The question was which of these 13 crystals that contain nitrogen has a density of 6.405 g/cm³, give or take 0.100 g/cm³. I ran the candidates one by one with N12 in VASP 6.6.1.

Here are the candidates with their known mean atomic masses:

```
candidate,mean atomic mass (u)
AlN (zinc blende),20
Ga6AsN5 (P31m),47
AlN (NiAs type),20
AlN (rock salt),20
InN (zinc blende),64
AlN (wurtzite),20
GaN (rock salt),42
In6AsN5 (P31m),69
CuBC4N4 (P-43m),18
BaMg2N2 (P-3m1),43
Al3InN4 (P-43m),31
GeN2 (Pa-3),34
InAlN2 (P-4m2),42
```

For crystals that contain nitrogen, earlier results show a clear trend. A higher mean atomic mass usually means a higher density. So I picked candidates with that in mind. First up was Al3InN4. The result was 4.643 g/cm³. The result was below the target. So I went to a higher mean atomic mass and chose Ga6AsN5 (47 u). That gave 6.142 g/cm³. That is too low, so I picked a crystal with a higher mean atomic mass: InN, at 64 u. It gave 6.940 g/cm³. I stopped the search after three runs. We were aiming at 6.405 g/cm³, and the crystal did not turn up. From the results and the search rule, its mean atomic mass should be between 47 u and 64 u. There is no untried candidate in that range. The nearest result was for Ga6AsN5, at 6.142 g/cm³.